The task: find the strain along [010] under uniaxial stress that gives GaInAsP (I2_12_12_1) a volume per atom of 25.27 Å³, within 0.01 Å³. We calculate with PBE in SIESTA 5.4.2. Our data set gives results at -1.5, -1, -0.5 and 0 % only.

The first run, at 0 %, gives 25.37 Å³. Our current result is too high. Because stretching a crystal usually gives it more volume, we choose −0.5 % next. That run gives 25.32 Å³. Fit a straight line to the last two points. It predicts the target at about −1.00 %. At −1 %, the nearest setting, we obtain 25.28 Å³. We are within the tolerance now, and the search stops after three runs.

Read the table from top to bottom to follow the runs as they happened.

| strain (%) | volume per atom (Å³) |
|---|---|
| 0 | 25.37 |
| −0.5 | 25.32 |
| −1 | 25.28 |